One candidate at a time, PBEsol calculations in FLEUR MaX-R8.1 give the band gap of 11 crystals that contain sodium, until one reaches 7.62 eV within 0.30 eV. A prior relaxation with r2SCAN provided the crystal structures for these calculations.

Each candidate's mean atomic mass is available in advance and appears in the table below.

<table>
<tr><th>candidate</th><th>structure</th><th>mean atomic mass (u)</th></tr>
<tr><td>Na5Sr2Bi3</td><td>I4/mmm</td><td>91.7</td></tr>
<tr><td>Na3Sb</td><td>P6_3/mmc</td><td>47.7</td></tr>
<tr><td>NaLaSn2O6</td><td>Fm-3m</td><td>49.5</td></tr>
<tr><td>Cs2NaAlF6</td><td>Fm-3m</td><td>43.0</td></tr>
<tr><td>K2NaAlF6</td><td>Fm-3m</td><td>24.2</td></tr>
<tr><td>Rb3NaH4</td><td>Pmmm</td><td>35.4</td></tr>
<tr><td>NaPF6</td><td>Fm-3m</td><td>21.0</td></tr>
<tr><td>NaLi2As</td><td>Heusler</td><td>27.9</td></tr>
<tr><td>Rb2NaAlF6</td><td>Fm-3m</td><td>33.5</td></tr>
<tr><td>NaSc2AgSe4</td><td>P4/mmm</td><td>67.1</td></tr>
<tr><td>Na3InSe2</td><td>Pmmm</td><td>57.0</td></tr>
</table>

Among crystals that contain sodium, a higher mean atomic mass mostly goes with a smaller band gap, according to earlier results. This guides the choice of candidates.

For NaLi2As, the first candidate, the result is 1.06 eV. The result lies below the target. Next is NaPF6, whose mean atomic mass of 21.0 u is lower, and the calculation gives 7.48 eV. That is within the tolerance, which ends the search with this crystal.